Finding the biaxial strain in the (0001) plane that gives MgZnAl3GaO8 (R3m) a wanted minimum direct gap

Here we search for the biaxial strain in the (0001) plane that gives MgZnAl3GaO8 (R3m) a minimum direct gap of 5.921 eV, within 0.020 eV, using HSE06@PBE in GPAW 26.7.0. All structures had first been relaxed with a separate method, PBEsol. Only the settings -1.6, -0.8, 0, +0.8 and +1.6 % are available for runs.

At +1.6 %, the first result is 5.578 eV. The first result, taken at an end of the range, was too low. That leaves settings on one side only, so we go on with +0.8 %, which yields 5.737 eV. A linear estimate from the last two runs points to about −0.13 %, so we run at 0 %, the closest setting, and get 5.807 eV. From the last two runs, a linear estimate puts the target at about −1.30 %. At −1.6 %, the nearest available setting, the result is 5.913 eV. That is close enough to 5.921 eV, so we stop.